Wanted is the biaxial strain in the (111) plane at which the minimum optical phonon frequency of Ge (diamond) comes to 278.9 cm⁻¹, give or take 1.0 cm⁻¹. The answer comes from calculations with PBE in VASP. Runs are possible only at -2, -1, +1 and +2 %.

The first run, at -2 %, gives 283.2 cm⁻¹. The first run used an end setting. Its result is too high. So the remaining candidates all lie on one side. The run at -1 % comes next. It yields 279.2 cm⁻¹. This lies within the tolerance. The search ends after two runs.